We look for a crystal among 12 crystals that contain vanadium with a density of states near the Fermi level of 0.555 states/eV per atom. A deviation of up to 0.010 states/eV per atom is accepted. Each candidate is calculated separately with SIESTA at the PBEsol level. Structure relaxation was done separately, with PBE. Each candidate comes with a known mean atomic mass, shown here.

```
candidate	mean atomic mass (u)
BaV2PbSe6 (P-6m2)	92
TaV2MoO6 (R3)	47
VGaGeC (P3m1)	51
VFeCoSi (F-43m)	48
VInSi2S2 (P4mm)	48
VCrO4 (Cmmm)	28
Nb4VN5 (I4/mmm)	49
BaCaV2O6 (P4/mmm)	38
TaVSe5 (I4mm)	90
TiVO4 (Cmmm)	27
ScV4N5 (P4/mmm)	32
VMoB2 (I4_1md)	42
```

We pick candidates using earlier results for crystals that contain vanadium. In that group, mean atomic masses and densities of states near the Fermi level mostly rise together. The first candidate is TaV2MoO6. Its density of states near the Fermi level comes out as 0.416 states/eV per atom. Too low. We move to a higher mean atomic mass and try VGaGeC (51 u). The result is 0.590 states/eV per atom. The last two results suggest, by a straight line, a mean atomic mass of about 50 u. Among those left, Nb4VN5 is nearest with 49 u. It yields 0.547 states/eV per atom. This crystal meets the target of 0.555 states/eV per atom within the tolerance. We stop here, after three runs.